**Finding the biaxial strain in the (001) plane at which Sc2AlInN4 (Pmm2) reaches a target mean nearest-neighbour distance**

This section seeks the biaxial strain in the (001) plane that brings the mean nearest-neighbour distance of Sc2AlInN4 (Pmm2) to 2.1651 Å, within 0.0010 Å. The calculations are done with SevenNet-l3i5 in SevenNet. Only the settings -2.4, -1.6, -0.8 and 0 % were available for the runs.

With 0 % as the first setting, the result is 2.1857 Å. It is known that stretching a crystal usually moves its atoms apart. With the present value too high, the next run therefore uses −0.8 %, which yields 2.1789 Å. The last two runs, joined by a straight line, place the target at about −2.42 %. At −2.4 %, the nearest setting to that, the result is 2.1654 Å. This is within the tolerance, so the search ends here.